**Adjusting biaxial strain in the (010) plane to reach a chosen mean nearest-neighbour distance in ZnCd3Se4 (Cm)**

The question is at which biaxial strain in the (010) plane the mean nearest-neighbour distance of ZnCd3Se4 (Cm) comes to 2.525 Å, within 0.002 Å. The runs use PBEsol in VASP 6.6.1. Only the settings -2, -1, 0, +1 and +2 % can be computed.

At 0 %, the first run gives 2.541 Å. Result so far: too high. From physics, stretching a crystal usually moves its atoms apart. The search therefore continues with -1 %, which gives 2.532 Å.

A straight line through the last two runs reaches the target at about -1.8 %. The nearest available setting is -2 %. It gives 2.525 Å. The result is close enough to the target. No further run is needed.